### Progress on adjusting biaxial strain in the (001) plane to bring the volume per atom of HfTa2C3 (Immm) to a target value

The question for HfTa2C3 (Immm) is at which biaxial strain in the (001) plane its volume per atom reaches 11.39 Å³, within 0.01 Å³. We answer it with PW91 calculations in SIESTA 5.4.2. Only the settings -1.5, -1, -0.5 and 0 % are available for runs.

At 0 %, the starting point, the result is 11.64 Å³.

Our current value was too high. Physics helps here: stretching a crystal usually gives it more volume. That fixes the side of the next setting, -0.5 %, and the run there gave 11.56 Å³.

Drawing a straight line through the last two results puts the target at roughly -1.56 %. The next run was therefore at -1.5 %, the nearest available setting, and gives 11.39 Å³.

The target is met at -1.5 % with 11.39 Å³. In total the search needed three runs.